Locating the biaxial strain in the (11-20) plane at which LuGaO3 (P6_3/mmc) reaches a target minimum direct gap

Calculations with HSE06@PBE in GPAW 26.7.0 determine at which biaxial strain in the (11-20) plane the minimum direct gap of LuGaO3 (P6_3/mmc) comes to 4.386 eV within 0.020 eV. We relax all crystal structures with PBE before these calculations. The available settings are limited to -2.4, -1.6, -0.8 and 0 %.

We start at -2.4 % and obtain 4.801 eV.
The result at the extreme setting exceeds the target, which leaves settings on a single side. Of these, -1.6 % is the next to run, and it returns 4.647 eV.
The last two runs define a straight line that meets the target at about -0.24 %. We therefore calculate at 0 %, the nearest option, which gives 4.385 eV.
The search therefore ends after three runs, since the result falls within the tolerance.